At which share of Ti replaced by Hf does the density of states near the Fermi level of ZrTi3N4 (C2/m) come to 0.298 states/eV per atom, within 0.006 states/eV per atom? Calculations with PBE, run in CP2K, are used to find out. Calculations are available only at 0, 33.3, 66.7 and 100 %.

The first run, at 66.7 %, gives 0.364 states/eV per atom. The result exceeds the target, and a second point is needed to see which way to go. At 33.3 % the value is 0.393 states/eV per atom.

This moved away from the target. A run on the other side, at 100 %, gives 0.301 states/eV per atom. As this is within the tolerance around the target, the search ends.